This section determines the share of Sn replaced by Pb required for SnTe (rock salt) to reach a Debye temperature of 194 K within 2 K. All runs were performed in the unnamed plane-wave code at the r2SCAN+rVV10 level. Of all conceivable settings, runs are possible only at 0, 25, 50, 75 and 100 %.

Starting at 0 % gave 231 K. The first run was made at the extreme end of the available settings, and its result was too high. Only settings on one side therefore remain, and 25 % was taken next. It gave 218 K. A linear estimate from the last two results places the target near 71 %. The closest available setting is 75 %, which gave 195 K. This lies within the tolerance, and the search was completed.

A complete list of the runs, in the order in which they were performed, is given in the table below.

```
share replaced (%)	elastic Debye temperature (K)
0	231
25	218
75	195
```